## Target mean nearest-neighbour distance for Cu3Pt2 (R-3m) and the biaxial strain in the (11-20) plane that gets there

Aim: find the biaxial strain in the (11-20) plane at which Cu3Pt2 (R-3m) has a mean nearest-neighbour distance of 2.6092 Å, within 0.0030 Å. The runs use PET-OMat-S in UPET 0.3.1. Worth bearing in mind that runs are limited to -1, 0, +1 and +2 %.

A first calculation at 0 % comes out at 2.5814 Å. Current result too low. Physically, stretching a crystal usually moves its atoms apart. That points towards +2 %, which returns 2.6105 Å. This meets the target of 2.6092 Å to within the tolerance, and the search ends. Between the runs, an interpolation puts the exact value of 2.6092 Å at about +1.91 %.